## Tuning the band gap of Zn3As2S2Cl8 (C2/m) by pressure

Target: band gap of Zn3As2S2Cl8 (C2/m) equal to 2.298 eV, within 0.003 eV. The pressure needed is found from PBEsol calculations in GPAW 26.7.0. Only the settings 0, 1, 2 and 4 GPa are available for calculation.

Starting at 4 GPa, a value of 2.224 eV is found. With the first value too low and the first setting already at the edge of the range, all remaining candidates lie on one side. The run at 2 GPa followed, giving 2.297 eV. This is within the tolerance, and the search ends.